## Screening crystals of space group Cm by band gap

Using HSE06@PBE in GPAW 26.7.0, we calculate the band gap of 14 crystals of space group Cm one at a time until one reaches 3.199 eV, within 0.100 eV. The calculations start from crystal structures that r2SCAN has already relaxed.

The mean atomic mass is known for all candidates. The table collects it.

| candidate | mean atomic mass (u) |
|---|---|
| Ta2Nb4Se15 | 91.3 |
| CaMg2ZnCd2S6 | 47.6 |
| Ge4SnTe5 | 104.7 |
| Y2Al3BN6 | 29.5 |
| CaMg2CdTe4 | 88.9 |
| NaLiY2Se4 | 65.5 |
| MgZnHgTe3 | 112.2 |
| Ga3AlAs4 | 67.0 |
| Li3AlGa2Se3S3 | 43.4 |
| MgZnSi2O6 | 24.2 |
| MgCd5SeS5 | 68.8 |
| Al6Sb3AsP2 | 55.3 |
| Zn5Te3Se2 | 86.8 |
| Al3InBP5 | 36.1 |

Among crystals of space group Cm, a higher mean atomic mass mostly goes with a smaller band gap, according to earlier results. This guides our next pick. For MgCd5SeS5, our first candidate, the band gap is 2.126 eV. The value is too low. Next comes Al3InBP5, whose mean atomic mass of 36.1 u is lower, and it gives 1.620 eV. Al3InBP5 goes the wrong way. The rule of thumb fails here, and other factors besides the mean atomic mass matter. Since the value lies below the target, we move to a lower mean atomic mass and take MgZnSi2O6, at 24.2 u. It yields 3.760 eV. The last two results, on a straight line, place the target at a mean atomic mass near 27.3 u. Y2Al3BN6 lies closest with 29.5 u and gives 3.214 eV. This crystal meets the requirement, and we end the search.